**Adjusting the biaxial strain in the (001) plane to set the volume per atom of Cu2GeSe3 (Imm2)**

For Cu2GeSe3 (Imm2), the question is which biaxial strain in the (001) plane brings the volume per atom to 22.30 Å³, within 0.01 Å³. Runs with PBE in GPAW settle it. For this question the available settings are -1.5, -1, -0.5 and 0 %, and the answer must be drawn from among them.

We begin at 0 % and obtain 22.47 Å³. The value so far is too high. Since stretching a crystal usually gives it more volume, the next setting lies on the side that corrects this, and it is −0.5 %. It gives 22.38 Å³. By a linear estimate from the two latest runs the target lies at about −0.94 %, so the next run is made at −1 %, the nearest setting available. It gives 22.30 Å³. The target of 22.30 Å³ is thus met within the tolerance, and the search ends.